## Pressure that gives HfSiC2 (P3m1) the wanted lattice thermal conductivity at 300 K

At which pressure does the lattice thermal conductivity at 300 K of HfSiC2 (P3m1) come to 39.09 W/(m K)? The answer is found by calculations with PBEsol in VASP. A deviation of up to 0.30 W/(m K) is accepted. The available settings are limited to 0, 2, 4 and 6 GPa.

Run one uses 0 GPa. It yields 42.19 W/(m K).

With 2 GPa, the second run gives 40.75 W/(m K). It is chosen because the first run, made at the end of the range, gave a value that is too high. Only one side of the range was left to search.

A straight line through the last two runs reaches the target at about 4.3 GPa. The nearest available setting is 4 GPa. The run at 4 GPa gives 38.95 W/(m K).

The result is close enough to the target. The search finishes after three runs.